### A screen of crystals of space group Pmmm for a chosen density

The aim is to find, among 17 crystals of space group Pmmm, a crystal with a density of 8.331 g/cm³, accepted within 0.300 g/cm³. Each candidate is calculated separately with LDA, using Quantum ESPRESSO. The candidates are listed below together with their mean atomic mass, which does not need to be calculated.

```
candidate    mean atomic mass (u)
Fe2CoNi2Pd3                  75.9
BaSrZrTiO6                   46.0
HfVSi2                       71.4
Fe2NiPt                      91.4
Pd3PbS4                      81.8
LiLaCdP2                     64.0
HfAlB4                       41.5
VMoSi2                       50.8
TaVSi2                       72.0
TiTaGe2                      93.5
MnCoNi2                      57.8
Fe2Ni2Pd3Ir                  92.6
TiVSi2                       38.7
ZrAlB4                       26.9
HfTiB4                       44.9
La2Co3Cu3                    80.7
LiLaVAs2                     69.3
```

Earlier results for crystals of space group Pmmm show that those with a higher mean atomic mass mostly have a higher density. The next candidate is chosen with this in mind. Starting with TaVSi2, the calculated density is 8.722 g/cm³. To bring the value down, the next candidate should have a lower mean atomic mass. The choice is LiLaVAs2, at 69.3 u, which gives 6.239 g/cm³. Since the value is too low, a candidate with a higher mean atomic mass is chosen next. This is HfVSi2, whose mean atomic mass is 71.4 u, and its result is 8.289 g/cm³. With this result inside the tolerance, the crystal is identified, and the workflow stops after three runs.